Search over biaxial strain in the (0001) plane for a target band gap in Mo2TeSeS2 (P3m1)

At which biaxial strain in the (0001) plane does the band gap of Mo2TeSeS2 (P3m1) come to 0.636 eV, within 0.020 eV? Calculations with HSE06@PBE in GPAW give the answer. Before these calculations, all structures had been relaxed with PBE+D3(BJ). Keep in mind that runs exist for -3, -1.5, 0, +1.5 and +3 % only.

The first run, at 0 %, gives 0.882 eV. Too high. Since one point says nothing about the direction, we make a second run at −3 %, which gives 0.983 eV. That moved away from the target, so we turn around and try +3 %, which gives 0.635 eV. The result lies within the tolerance, and no further runs are needed. Between the runs, the value should pass exactly 0.636 eV at about +2.99 %, judging by interpolation.